Target: a density of 8.780 g/cm³ for Nb2V2WC5 (R-3m), within 0.020 g/cm³. The setting varied is biaxial strain in the (0001) plane, and each run is carried out with PET-OMAD-S in UPET. No intermediate settings are available, as runs are limited to -2, -1, 0, +1 and +2 %.

The first run, at 0 %, gives 8.858 g/cm³. At this point the result is too high. It is known that stretching a crystal usually lowers its density, so the search moves to +2 %, obtaining 8.688 g/cm³. A straight line through the last two runs reaches the target at about +0.9 %. The nearest available setting is +1 %, which gives 8.772 g/cm³. This meets the target of 8.780 g/cm³ within the tolerance, which concludes the search.